We look for the pressure that brings the minimum direct gap of Al2SeS (P-6m2) to 2.66 eV, with a tolerance of 0.01 eV, using r2SCAN+D3(BJ) calculations in GPAW 26.7.0. Calculations can only be run at the following settings: 0, 1, 2 and 4 GPa.

Starting at 0 GPa, we obtain 2.72 eV. At the extreme setting the value is too high. With no setting further out to try, the search has to continue on the opposite side, and 1 GPa is the next candidate. Its result is 2.68 eV. We are getting closer but have not yet reached the target. A run further on, at 4 GPa, gives 2.62 eV. A straight line through the last two runs reaches the target at about 2.0 GPa. The nearest available setting is 2 GPa, which gives 2.66 eV. As this falls within the tolerance, we stop the search, having made four runs in total.